The aim is to find the strain along [1-100] under uniaxial stress at which the uniaxial stress of La2CrFeO6 (R-3) reaches -1.27 GPa, within 0.30 GPa, using PBEsol calculations in VASP 6.6.1. The available settings are -3, -1.5, +1.5 and +3 %, and runs at settings in between are not possible.

A first run at -3 % comes out at -1.98 GPa. At present the value is too low. Physics tells us that more stretching needs more tensile stress, so +1.5 % comes next. Its result is 3.02 GPa. Next, -1.5 % is chosen because it lies between -3 % and +1.5 %, whose results enclose the target. It gives -0.27 GPa. Neither -3 % nor -1.5 % is close enough, although these neighbouring settings give results on either side of -1.27 GPa. Of the two, -3 % is closer, at -1.98 GPa. A linear estimate between them reaches the target at roughly -2.4 %.